Our goal: tune the share of Sb replaced by As until the lattice parameter a of Al5GaSb6 (Pm) comes to 7.521 Å, to within 0.030 Å. Each run is a PBEsol calculation done in VASP. The settings we can run are 0, 16.7, 50, 83.3 and 100 %, and those are the only ones available to us.

At 50 %, our first calculation comes out at 7.250 Å.

Too low so far, and one run doesn't tell us the direction. We try 100 % next and get 6.951 Å.

If we draw a straight line through the last two points, it hits the target near 5 %. So we run at 0 %, the closest available setting, and get 7.539 Å.

That is within the tolerance of the target, so the search ends here.